### Finding the pressure at which ReWO6 (P4/mmm) reaches a target density

Target: a density of 7.302 g/cm³ for ReWO6 (P4/mmm), with a tolerance of 0.020 g/cm³. We vary the pressure and calculate each case with PBE in SIESTA 5.4.2. Any run has to use one of 0, 3, 6, 9 and 12 GPa. Settings in between are not available.

We start at 0 GPa and get 7.049 g/cm³.
We are too low at the moment. We know that pressure raises the density. That points to 6 GPa, which gives 7.212 g/cm³.
From the last two runs, a straight line gives about 9.3 GPa. Closest available is 9 GPa, which gives 7.288 g/cm³.
The result matches 7.302 g/cm³ within the tolerance, which ends the search after three runs.